## Setting the share of Mo replaced by W to reach a wanted lattice parameter a for NbMo2 (CdI2 type)

Let us find the share of Mo replaced by W at which NbMo2 (CdI2 type) reaches a lattice parameter a of 4.5270 Å, to within 0.0020 Å. We try settings one at a time, calculating each with VASP at the PBE level. Only the settings 0, 25, 50, 75 and 100 % are open to us, so we work with these.

The first run, at 100 %, gives 4.5581 Å. We began at one end of the range and got a value above the target. The search can only continue in one direction now. Trying 75 % gives 4.5508 Å. Still short of the target after a step in the right direction. We try 50 %, further on, and get 4.5391 Å. Using a linear estimate through the last two points gives about 24 %. The nearest setting is 25 %, and there the value is 4.5282 Å. So 25 % is our answer, with 4.5282 Å. We reached it in four runs.